For AlGaIn2N4 (Pc), the task is to tune the biaxial strain in the (001) plane until the volume per atom is 13.30 Å³, within 0.03 Å³. Each setting is calculated with PET-OMat-S+D3(BJ) in UPET. We can run the calculation at -1.6, -0.8, 0, +0.8 and +1.6 %, but not at settings between these values.

The first run, at 0 %, gives 13.12 Å³.

Our current value was too low. Physics helps here: stretching a crystal usually gives it more volume. That fixes the side of the next setting, +0.8 %, and the run there gave 13.28 Å³.

That meets the target of 13.30 Å³ within the tolerance, which ends the search after two runs.